Using GPAW with PBE, candidates from 11 crystals of space group Amm2 are calculated one by one until one has a band gap of 1.382 eV within 0.090 eV. All crystal structures had been relaxed with PBEsol before these calculations.

The table below lists the mean atomic mass of each candidate, which is already known.

```
candidate     mean atomic mass (u)
Ga4As3P                       66.8
Ga2In2SbP3                    73.0
Au4SiPbP4                    114.7
KYTi2O6                       32.0
Li4PC2N3                      12.5
La2NiPdSi4                    69.4
MnFe3CoNiPt2                  91.3
TaPb2PO6                      72.2
KNbO3                         36.0
Ga4AsP3                       55.8
SrCaTi2O6                     31.9
```

Earlier results for crystals of space group Amm2 show that those with a higher mean atomic mass mostly have a smaller band gap. This guides the choice.

The first candidate is Ga4As3P, and its band gap comes out as 0.822 eV. Below target, so the search moves to a lower mean atomic mass: Ga4AsP3 at 55.8 u gives 1.386 eV. With a result matching 1.382 eV, this crystal is the one looked for. It took two runs.